The density of NaGa4 (I4/mmm) should come to 5.31 g/cm³, within 0.02 g/cm³. The question is which biaxial strain in the (001) plane achieves this, and PBEsol calculations in VASP settle it. The calculations could be run only at -3.6, -2.4, -1.2 and 0 %.

A first run at -2.4 % returns 5.35 g/cm³. The result is too high. Basic physics says that stretching a crystal usually lowers its density. This makes 0 % the sensible next setting. It returns 5.15 g/cm³. The target is caught between -2.4 % and 0 %. So we run at -1.2 %, inside that range. It yields 5.25 g/cm³. The search stops here with no setting that fits. Neighbouring settings -2.4 % and -1.2 % give results on either side of 5.31 g/cm³. Neither is within the tolerance. Setting -2.4 % comes closest, with 5.35 g/cm³. Linear interpolation puts the target at around -1.9 %.